Goal: find the strain along [001] under uniaxial stress at which TiSiGeO6 (P2) has a volume per atom of 16.58 Å³, within 0.01 Å³. We use r2SCAN calculations in VASP. Values are available at -3.6, -2.4, -1.2 and 0 %. Other settings have no entries.

The search begins at 0 %, with a result of 16.63 Å³. So far the result is too high. We know that stretching a crystal usually gives it more volume. This points to −2.4 %, which gives 16.51 Å³. The last two runs give a linear estimate of about −1.0 %. The next run is at −1.2 %, the nearest available setting. It gives 16.58 Å³. This matches the target of 16.58 Å³ within the tolerance. The search stops after three runs.